## Locating the biaxial strain in the (0001) plane at which ZnS (P6_3mc) reaches a set density

For ZnS (P6_3mc), we look for the biaxial strain in the (0001) plane at which the density equals 4.178 g/cm³ to within 0.010 g/cm³. Each run uses LDA in SIESTA. Runs are possible only at 0, +1.2, +2.4 and +3.6 %, so the answer is limited to these settings.

The search begins at 0 %, which gives 4.249 g/cm³.

Setting +2.4 % is tried next and gives 4.117 g/cm³. The choice follows from the last result being too high, since stretching a crystal usually lowers its density.

A straight line through the last two runs reaches the target at about +1.3 %. The nearest available setting is +1.2 %, which gives 4.182 g/cm³.

That meets the target of 4.178 g/cm³ within the tolerance. The search ends after three runs.

Every run described above appears in the following table, in order of execution.

| strain (%) | density (g/cm³) |
|---|---|
| 0 | 4.249 |
| 2.4 | 4.117 |
| 1.2 | 4.182 |